To find the pressure at which SnO2 (rutile) has a minimum direct gap of 0.8 eV (within 0.1 eV), calculations were run with PBEsol using SIESTA 5.4.2. Within this data set, results can only be looked up at 0, 5, 10 and 15 GPa.

The first setting tried is 0 GPa, and the result is 0.3 eV. The search started at one end of the available settings. That first value is too low, so the remaining candidates all lie on one side, and 10 GPa comes next. Its result is 0.8 eV. The result is within the tolerance, so the search stops here.